## Steering the volume per atom of BaTiO3 (cubic perovskite) with the pressure

The volume per atom of BaTiO3 (cubic perovskite) should come to 12.021 Å³, within 0.050 Å³. The question is which pressure achieves this, and rigid-ion Morse calculations in LAMMPS 22 Jul 2025 settle it. The calculations could be run only at 0, 4, 8, 12 and 16 GPa.

At 0 GPa, the first calculation yields 12.825 Å³. A known effect guides the next step: pressure lowers the volume per atom. The value so far is too high. So the search moves to 4 GPa. That run gives 12.530 Å³. A linear estimate from the last two runs puts the target near 10.9 GPa. We run at 12 GPa, the nearest setting. The result is 12.036 Å³. The value falls within the tolerance. With three runs, the search is complete.